**Electron affinity of GeSe (single layer) as a function of biaxial strain in its plane**

We look for the biaxial strain in its plane at which GeSe (single layer) has an electron affinity of 3.41 eV. A deviation of up to 0.01 eV is accepted. Each run is a PBEsol calculation with GPAW 26.7.0. Runs can be done at -3, -1.5, 0, +1.5 and +3 % and nowhere else. Any answer has to come from one of these settings.

The first run, at 0 %, gives 3.44 eV. We are above the target. With one point the direction is unclear, so the next run is at +3 %. It yields 3.64 eV. That step moved away from the target. Going the other way, we try -3 %. This gives 3.38 eV. The runs at -3 % and 0 % lie on either side of the target. A run at -1.5 %, between them, gives 3.42 eV. This matches 3.41 eV within the tolerance. No further runs are needed. If exactly 3.41 eV is needed, interpolation points to about -1.87 %.